# Search over biaxial strain in the (0001) plane for a set mean nearest-neighbour distance of Hf4Al2CN (P-3m1)

The question is which biaxial strain in the (0001) plane brings the mean nearest-neighbour distance of Hf4Al2CN (P-3m1) to 2.414 Å, within 0.001 Å. Calculations with PBEsol in VASP 6.6.1 answer it. The set of possible settings is limited to 0, +0.5, +1 and +1.5 %.

First setting: 0 %. Result: 2.409 Å. The value so far is too low. It is known that stretching a crystal usually moves its atoms apart. This points to +1 %. The run there gave 2.415 Å. This matches the target within the tolerance. The search ends here. Exactly 2.414 Å corresponds to about +0.833 %, by interpolation between runs.